Which of 16 crystals that contain barium has an elastic constant C13 of 76.70 GPa, within 3.00 GPa? To answer this, candidates are calculated one after another with r2SCAN in the unnamed plane-wave code.

The table below lists the formation energy of every candidate, taken from earlier calculations.

| candidate | structure | formation energy (eV/atom) |
|---|---|---|
| BaHgS2 | R-3m | -1.33 |
| Ba3O | P6_3/mcm | -1.29 |
| BaCaSn2O6 | P4/mmm | -2.40 |
| Ba3Hf2SnO9 | P4/mmm | -3.26 |
| Ba8Sb4H2O | I4/mmm | -1.42 |
| Ba2ZrSnO6 | P4/mmm | -3.04 |
| BaHgO2 | R-3m | -1.78 |
| Ba2ZrNbO6 | P4/mmm | -3.34 |
| BaSrMn2F12 | R-3m | -3.36 |
| BaSrSbCl | P4/mmm | -1.86 |
| BaGa2 | P4/nmm | -0.52 |
| Ba2TiPbO6 | P4mm | -2.66 |
| BaHfZn2 | P4/mmm | -0.07 |
| Ba2ZrHfO6 | P4/mmm | -3.63 |
| Ba2GaSbO6 | P4/mmm | -2.39 |
| Ba3ZrTi2O9 | P-3m1 | -3.47 |

Among crystals that contain barium, a higher formation energy has mostly come with a lower elastic constant C13 in earlier results. The search used this to decide which candidate to try.

The first calculation, for Ba3Hf2SnO9, gives 89.51 GPa. Since the value is too high, the next candidate is Ba2ZrSnO6, with a higher formation energy of -3.04 eV/atom. Its result is 89.72 GPa. The result of Ba2ZrSnO6 goes against the rule of thumb and lies further from the target, so the formation energy does not explain everything. The search continues. Since the value is too high, the next candidate is Ba2TiPbO6, with a higher formation energy of -2.66 eV/atom. Its result is 75.33 GPa. This is within the tolerance, and the search ended after three runs with this crystal.